**InGe2SbTe5 (P3m1): choice of strain along [11-20] under uniaxial stress for a target volume per atom**

At what strain along [11-20] under uniaxial stress does the volume per atom of InGe2SbTe5 (P3m1) reach 29.88 Å³, within 0.01 Å³? Calculations with rev-vdW-DF2 in VASP answer this. No setting other than -0.5, 0, +0.5 and +1 % is open for a run.

The search starts at 0 %. The result there is 29.84 Å³. The value so far is too low. It is known that stretching a crystal usually gives it more volume. The next setting is therefore +1 %. It gives 29.91 Å³. By a straight line through the last two results, the target lies at about +0.57 %. +0.5 % is the nearest setting that can be used. It gives 29.88 Å³. The search ends here, after three runs. The result is within the tolerance.